Question: which of 13 films that contain titanium has a work function of 4.7 eV, within 0.1 eV? Method: PBEsol in Quantum ESPRESSO 7.5, one candidate per run. Earlier calculations give the mean nearest-neighbour distance of each candidate. They are listed below.

| candidate | crystal structure | film | mean nearest-neighbour distance (Å) |
|---|---|---|---|
| TiCd(100) | P4/nmm | 8.6 Å | 2.76 |
| Ti2AlPt2Si3(010) | – | 11 Å, Al at the surface | 2.50 |
| TiAlN2(11-20) | R-3m | 4.3 Å | 2.02 |
| HfTiN(010) | Cmmm | 15.0 Å | 2.12 |
| Ti2AlN(11-20) | P6_3/mmc | 7.4 Å | 2.19 |
| TiCuMo2(010) | – | 9 Å, Cu at the surface | 2.54 |
| Ti2Ga(10-10) | P6_3/mmc | 11.6 Å | 2.59 |
| TiSi2(001) | Fddd | 10.6 Å | 2.51 |
| TiTaW2(010) | – | 9 Å, Ti at the surface | 2.68 |
| TiTaC2(110) | P4/mmm | 10.9 Å | 2.12 |
| TiW2(11-20) | CdI2 type | 8.9 Å | 2.63 |
| TiO(11-20) | WC type | 8.4 Å | 2.06 |
| TiGe2(001) | Fddd | 8.7 Å | 2.61 |

Among films that contain titanium, those with a larger mean nearest-neighbour distance mostly have a larger work function. The search uses this as a guide.

1. The first run is for TiGe2(001). Its work function is 4.1 eV.
2. The value falls short. Moving to a larger mean nearest-neighbour distance, the next candidate is TiTaW2(010) (2.68 Å). It gives 4.7 eV.

That is close enough to 4.7 eV. This crystal is the one looked for.